Which biaxial strain in its plane gives SnS2 (single layer) a film height of 2.85 Å within 0.01 Å? Runs with r2SCAN in VASP answer this. Runs are possible only at 0, +1.5, +3 and +4.5 %.

The first run, at 0 %, gives 2.92 Å. With the value from the extreme setting too high, the search moves inward to +1.5 %, which gives 2.89 Å.

By a straight line through the last two runs, the target lies at about +3.5 %. Run at +3 %, the nearest available: 2.85 Å. The search is complete after three runs, as this result lies within tolerance.